We looked for the biaxial strain in the (0001) plane that brings the band gap of MoTeSe (R3m) to 0.571 eV, with a tolerance of 0.005 eV, using LDA in FLEUR. The structures we used were relaxed beforehand with a different method, PBE+D3(BJ). Only the settings -1, 0, +1 and +2 % were possible for the runs.

The first run, at 0 %, gives 0.532 eV. The result is too low. With only one point the direction is unclear, so we checked +1 % as well: 0.495 eV.

Drawing a straight line through the last two results puts the target near -1.1 %, so we ran the closest available setting, -1 %, and got 0.574 eV. That lies within the tolerance of the target, so no more runs are needed.